This search covers 11 crystals of space group Fmm2 that contain iodine. The target band gap is 1.550 eV, with a tolerance of 0.030 eV. One candidate at a time is calculated with r2SCAN, using VASP 6.6.1. The crystal structures had been relaxed beforehand with a different method, PBE. We know the mean atomic mass of each candidate in advance. The table shows these values.

| candidate | mean atomic mass (u) |
|---|---|
| K2SnI3Br3 | 91 |
| Cs2SnI3Br3 | 112 |
| Cs2AgAuI3Cl3 | 106 |
| Cs2SnI3Cl3 | 97 |
| Na2SnI3Br3 | 87 |
| K2ReI3Cl3 | 83 |
| Cs2Au2I5Br | 137 |
| Cs2Au2IBr5 | 119 |
| ZnAl2P2I2 | 62 |
| Cs2Au2I3Br3 | 128 |
| Rb2SnI3Br3 | 101 |

For crystals of space group Fmm2 that contain iodine, earlier results link mean atomic mass and band gap. When the mean atomic mass is higher, the band gap is mostly smaller. This guides the search. The first crystal tried is Rb2SnI3Br3. The result is 0.762 eV. The value lies below the target. So the next candidate should have a lower mean atomic mass. We take ZnAl2P2I2, whose mean atomic mass is 62 u. The result is 1.558 eV. This value is close enough to 1.550 eV. The search is complete after two runs.